At which share of Sb replaced by As does Al3GaSb3P (Amm2) have a lattice parameter b of 8.03 Å? A deviation of up to 0.03 Å is accepted. The search uses PBE calculations run in Quantum ESPRESSO 7.5. Calculations can be performed at 0, 33.3, 66.7 and 100 % and at no other setting.

A first run at 0 % gives 8.55 Å. The first run used a setting at one end of the range. Its result was too high. Only settings on one side now remain. The next run uses 33.3 %. It gives 8.39 Å. The direction was right. The step was too short. A run at 66.7 % follows and gives 8.21 Å. The target is still ahead in the same direction. The run at 100 % gives 8.03 Å. This lies within the tolerance. The search ends after four runs.